## Worked example: the biaxial strain in the (001) plane at which AlInAs2 (P-4m2) reaches a given band gap

Here the biaxial strain in the (001) plane is varied until the band gap of AlInAs2 (P-4m2) lies within 0.01 eV of 0.45 eV. Every run uses PBE and the program VASP 6.6.1. The calculations can be carried out only at the following settings: -1, 0, +1 and +2 %.

The first run, at 0 %, gives 0.48 eV. This is too high, and a single run cannot tell us which way to go, so a second run is made at +2 %. It gives 0.41 eV.

A linear estimate from the last two runs puts the target at roughly +0.9 %. The nearest setting we can use is +1 %, and there the result is 0.45 eV. This is within the tolerance, so the search stops here.